# Tuning NiCu3Ag2Sn2 (Pm) to a target volume per atom by way of the strain along [001] under uniaxial stress

Goal: find the strain along [001] under uniaxial stress at which the volume per atom of NiCu3Ag2Sn2 (Pm) reaches 15.111 Å³, within 0.004 Å³. Calculations with PBEsol in VASP 6.6.1 answer this. We can run at 0, +1, +2 and +3 %, nothing in between.

Run one is at 0 % and gives 15.089 Å³. Next run: +2 %, chosen because the value is too low and stretching a crystal usually gives it more volume. It gives 15.138 Å³. The last two runs give a linear estimate of about +0.9 %. Nearest available: +1 %, with 15.112 Å³. Target reached within the tolerance after three runs, so no further runs are needed.

All runs above, in order of execution:

```
strain (%)  volume per atom (Å³)
0                         15.089
2                         15.138
1                         15.112
```